For PdRuGe2 (Pmn2_1), the biaxial strain in the (100) plane giving an in-plane stress of −5.010 GPa within 0.500 GPa is located with r2SCAN calculations in GPAW 26.7.0. Computations were restricted to -1.5, -0.75, +0.75 and +1.5 %.

Starting at +0.75 %, the result is 2.339 GPa. The current value is too high, and more stretching needs more tensile stress. Accordingly, −0.75 % is tried next and yields −2.380 GPa.

A linear estimate from the last two runs puts the target at about −1.59 %. The nearest setting available is −1.5 %, which gives −4.799 GPa. The result matches the target of −5.010 GPa within tolerance, and no further runs are needed.